# Finding the biaxial strain in the (001) plane at which HfTi2TaO8 (Pmmm) reaches the wanted in-plane stress

Using PBEsol in VASP, we search for the biaxial strain in the (001) plane at which the in-plane stress of HfTi2TaO8 (Pmmm) equals 2.731 GPa within 0.600 GPa. Only the settings -1, -0.5, +0.5 and +1 % are available for runs.

Starting at −1 % gives −6.049 GPa. The value so far is too low. Since more stretching needs more tensile stress, the next run used +0.5 %, which gave 2.808 GPa. The result meets the target of 2.731 GPa within tolerance, and the search is complete. By interpolation, the value would be exactly 2.731 GPa at about +0.487 %.